Target: minimum direct gap of HfSnO4 (P-3m1) equal to 4.211 eV (tolerance 0.040 eV). Varied: biaxial strain in the (0001) plane. Method: HSE06@PBE, GPAW. Crystal structures were relaxed with PBE+D3(BJ) before these calculations. The permitted settings are -2, -1, 0, +1 and +2 %. No other values can be requested.

At 0 %, the first calculation yields 3.806 eV.

The result is too low. A second point at +2 % is needed to establish the direction. It gives 3.379 eV.

Fitting a straight line to the last two results puts the target near -1.9 %. The run at -2 %, the closest available setting, gives 4.223 eV.

The result matches 4.211 eV within the tolerance. The search ends after three runs.